# Biaxial strain in the (001) plane as a control on the mean nearest-neighbour distance of BaSrAl7Ge (P4mm)

We search for the biaxial strain in the (001) plane that brings the mean nearest-neighbour distance of BaSrAl7Ge (P4mm) to 2.847 Å, with a tolerance of 0.001 Å. Each run uses PBE in GPAW 26.7.0. The choice of settings is limited to 0, +1, +2 and +3 %.

At 0 %, the first calculation yields 2.826 Å. It is known that stretching a crystal usually moves its atoms apart. The value so far is too low, so the next run uses +2 %, with a result of 2.847 Å. The result lies within the tolerance, and the target of 2.847 Å is met after two runs.